Target for TiAg (P4/nmm): a mean nearest-neighbour distance of 2.814 Å, within 0.002 Å. I vary the biaxial strain in the (001) plane and calculate each setting with PET-OMAD-S in UPET 0.3.1. I can only run the calculations at -0.75, 0, +0.75 and +1.5 %.

At +0.75 % the first run gives 2.824 Å.

The last result is too high, and stretching a crystal usually moves its atoms apart. I therefore chose 0 % as the next setting. Result: 2.813 Å. That is within the tolerance, so I stop here after two runs.